Target: an elastic constant C11 of 370.04 GPa for AlGa3O6 (R3), within 4.00 GPa. The share of Ga replaced by In is varied. Runs use PBEsol in the unnamed code. Runs are available only at 0, 33.3, 66.7 and 100 %.

The first run is at 0 %. It gives 402.80 GPa.

Since the first value was too high and came from an end setting, the search can only move one way. It moves to 66.7 %, which gives 348.30 GPa.

A straight line through the last two runs reaches the target at about 40 %. The nearest setting available is 33.3 %. It gives 370.38 GPa.

This meets the target of 370.04 GPa. No further runs.